### Finding the pressure at which Co6WMo (P-6m2) reaches a target density

Calculations with PET-OMat-S in UPET 0.3.1 are used to find the pressure at which the density of Co6WMo (P-6m2) equals 11.55 g/cm³ to within 0.05 g/cm³. Within this work, runs are possible at 0, 5, 10, 15 and 20 GPa and at no other settings.

The first run, at 0 GPa, gives 11.45 g/cm³.

It is known that pressure raises the density. With the present value too low, the next run therefore uses 5 GPa, which yields 11.68 g/cm³.

Between the neighbouring settings 0 GPa and 5 GPa, the results bracket the target of 11.55 g/cm³ without either falling inside the tolerance. The search therefore finds no suitable setting. Closest is 0 GPa, which gives 11.45 g/cm³, and a straight line between the two results meets the target at about 2.2 GPa.